## Locating a prescribed formation energy within a set of crystals of space group Fddd

Among 12 crystals of space group Fddd, the aim is to find one with a formation energy of −1.57 eV/atom, within 0.08 eV/atom. The formation energy is calculated with PBE+U in VASP 6.6.1, one candidate at a time.

The mean atomic mass is already known for every candidate. The table below lists it.

```
candidate    mean atomic mass (u)
NaFePtO3                       54
CaCr2P2O10                     24
CaCr2As2O10                    30
Na4Mn2O5                       26
EuIr2B2                       112
SrCr2P2O10                     28
Fe2HgP2O8                      39
BaCr2P2O10                     31
CdNi2P2O8                      32
Ca2VAg3O6                      46
InFeO2                         51
EuPd2C2                        78
```

For crystals of space group Fddd, those with a higher mean atomic mass have mostly shown a higher formation energy in earlier results. The choice of the next candidate follows this pattern. The calculation begins with Fe2HgP2O8 and yields −2.07 eV/atom. Since the result is too low, a candidate with a higher mean atomic mass is chosen. NaFePtO3 has a mean atomic mass of 54 u and gives −1.10 eV/atom. A linear estimate from the last two results places the target near a mean atomic mass of 47 u. The closest remaining candidate is Ca2VAg3O6, at 46 u. Its result is −1.87 eV/atom. A linear estimate based on the two most recent results suggests a mean atomic mass of about 49 u. The nearest remaining crystal is InFeO2, whose mean atomic mass is 51 u. It gives −1.26 eV/atom. The search ends without a match. The results so far and the rule that guided the search put the mean atomic mass of the wanted crystal between 46 u and 51 u. None of the untried candidates falls in that range. The closest result was that of Ca2VAg3O6, at −1.87 eV/atom.